The question is at what pressure the lattice parameter b of ZrNi (Cmcm) equals 9.77 Å, give or take 0.01 Å. Each run is a PW91 calculation in SIESTA. Calculations can be done at 0, 5, 10 and 15 GPa and at no other setting.

The search begins at 0 GPa, with a result of 9.95 Å. The value so far is too high. Since pressure usually shortens the lattice parameters, the next setting to try is 5 GPa. It gives 9.86 Å. A linear estimate from the last two points puts the target near 10.0 GPa. We run the closest available setting, 10 GPa, and get 9.76 Å. Close enough to the target of 9.77 Å. The search ends after three runs.